Here is how I found the pressure at which Si7Ge (Amm2) has a lattice parameter c of 10.855 Å, to within 0.010 Å. All runs were done with PET-OMAD-S in UPET 0.3.1. Runs are possible only at 0, 1.5, 3, 4.5 and 6 GPa, so that is the set of settings to choose from.

The first run, at 0 GPa, gave 10.912 Å. The value so far was too high, and since pressure usually shortens the lattice parameters, the next setting had to lie on the side that corrects this. I chose 1.5 GPa, which gave 10.850 Å. Since this lies within the tolerance, the search was complete after two runs.